## A screen of films with (100) faces by ionisation energy

The search covers 14 films with (100) faces, looking for an ionisation energy of 5.80 eV with a tolerance of 0.09 eV. Each candidate is calculated separately with vdW-DF-C09 in SIESTA 5.4.2. Before these calculations, the geometries were relaxed with PBE. The table below lists the band gap of every candidate, taken from earlier calculations.

```
candidate       crystal structure              film  band gap (eV)
ScInO3(100)                  C2/m             5.8 Å          1.777
Si2GeC(100)                Pmn2_1            12.4 Å          0.226
Sr2ZrTiO6(100)               I4/m             8.5 Å          2.857
TiWO5(100)                 Pmn2_1             3.8 Å          2.615
Sc3Al2N5(100)                C2/m            13.9 Å          0.912
BaFe2P2O8(100)                P-1             4.0 Å          0.737
ZrHfO4(100)                 I-4m2             6.0 Å          3.511
CdSn2O3(100)                 C2/m            13.7 Å          1.245
Ge3Sn2(100)                  C2/m  12.5 Å, H-capped          0.183
AlFeF5(100)                  Immm             3.6 Å          0.319
AlGa2As3(100)                Imm2            10.2 Å          0.881
Cs2S3(100)                 Cmc2_1             7.8 Å          1.776
BaSrHf2O6(100)              I-42m            11.7 Å          3.666
Al3AsP2(100)                I-4m2             3.9 Å          2.087
```

For films with (100) faces, earlier results link a larger band gap with a higher ionisation energy in most cases, which indicates where to look next.

First, TiWO5(100) is calculated, giving an ionisation energy of 6.77 eV. With the result above the target, the search moves to a smaller band gap and takes CdSn2O3(100) (1.245 eV), which gives 4.17 eV. Following a straight line through the two latest results, the target lies at a band gap near 2.104 eV, so Al3AsP2(100) (2.087 eV), the nearest remaining candidate, is tried and gives 5.74 eV. With this result the crystal sought is found, and no further candidates are examined.